At which strain along [001] under uniaxial stress does the volume per atom of Cd2HgTe2S (Imm2) come to 31.002 Å³, to within 0.009 Å³? This question is addressed through PET-OMAD-S calculations carried out in UPET. The runs are restricted to -1.6, -0.8, 0, +0.8 and +1.6 %, and no other settings are available.

The initial run was made at +1.6 % and produced 31.091 Å³. The value obtained so far is too high. Since stretching a crystal usually gives it more volume, the next run was made at 0 %, which gives 30.998 Å³. This lies within the tolerance of the target, and the search is concluded after two runs. If the runs are interpolated, 31.002 Å³ exactly is expected at approximately +0.069 %.